# Searching crystals of space group Imm2 for a target effective hole mass

Which of 10 crystals of space group Imm2 has an effective hole mass of 0.424 mₑ, within 0.040 mₑ? We calculated the effective hole mass for one candidate at a time with WC in FLEUR MaX-R8.1. The crystal structures had been relaxed beforehand with PBEsol. From earlier calculations, the candidates have the following minimum direct gaps:

| candidate | minimum direct gap (eV) |
|---|---|
| Sc2AlN3 | 2.47 |
| CaHfAl2O6 | 4.19 |
| GaB2P3 | 0.65 |
| YScGaN3 | 1.57 |
| YScAlN3 | 1.04 |
| ScGaInN3 | 1.40 |
| Al2GaP2N | 0.77 |
| TaNbN2 | 0.65 |
| AlGaInP3 | 1.40 |
| Al2GaSbP2 | 0.67 |

The choice is guided by earlier results for crystals of space group Imm2: in these, a larger minimum direct gap usually comes with a larger effective hole mass. First up is Al2GaP2N: its effective hole mass comes out at 0.314 mₑ. Since the value falls short, we chose YScAlN3, with a larger minimum direct gap of 1.04 eV, and obtained 0.417 mₑ. This crystal matches the target of 0.424 mₑ, and the search stops.